Among 13 crystals of space group Cmmm that contain oxygen, the search looks for one whose volume per atom comes to 12.14 Å³, give or take 0.10 Å³, calculating candidates one by one with SevenNet-l3i5 in SevenNet.

The mean atomic mass of all candidates is already available and is shown below.

| candidate | mean atomic mass (u) |
|---|---|
| Ti3SnO8 | 32.53 |
| Lu3TaO7 | 74.35 |
| TiIrO4 | 50.68 |
| CrPbO4 | 53.87 |
| HfTi2VO8 | 37.76 |
| CrGeO4 | 31.44 |
| TiTeO4 | 39.91 |
| Zr2VWO8 | 45.44 |
| LaTaO4 | 63.98 |
| NbAlO4 | 30.65 |
| Y3TaO7 | 50.88 |
| IrWO4 | 73.34 |
| ZrSiGe2O8 | 32.71 |

Among crystals of space group Cmmm that contain oxygen, the mean atomic mass and the volume per atom tend to rise together in earlier results, so a higher mean atomic mass points to a larger volume per atom. This helps decide where to look. The calculation begins with TiIrO4 and returns 10.88 Å³. That is too low, so the next candidate should have a higher mean atomic mass: LaTaO4, with 63.98 u. It gives 15.08 Å³. On a linear estimate from the last two results, the target lies at a mean atomic mass near 54.67 u. CrPbO4, with 53.87 u, is the closest of the remaining crystals and gives 12.20 Å³. With that, the target of 12.14 Å³ is met within the tolerance, and the search has found its crystal after three runs.